## Finding the share of Sn replaced by Si at which HfSn3O8 (Pmmm) reaches a wanted volume per atom

Question: for which share of Sn replaced by Si is the volume per atom of HfSn3O8 (Pmmm) equal to 10.19 Å³, within 0.20 Å³? I settle it with calculations at the PBEsol level in GPAW 26.7.0. Only the following settings can be computed: 0, 33.3, 66.7 and 100 %.

My first calculation is at 100 %, and the result is 9.22 Å³. I began with the setting at the end of the range. The value there is too low, so the remaining candidates all lie on one side, and I continue with 33.3 %, which gives 11.29 Å³.

I draw a straight line through the last two results. It meets the target near 69 %, so I run at 66.7 %, the closest setting, and get 10.10 Å³. That is close enough to the target of 10.19 Å³, and I stop.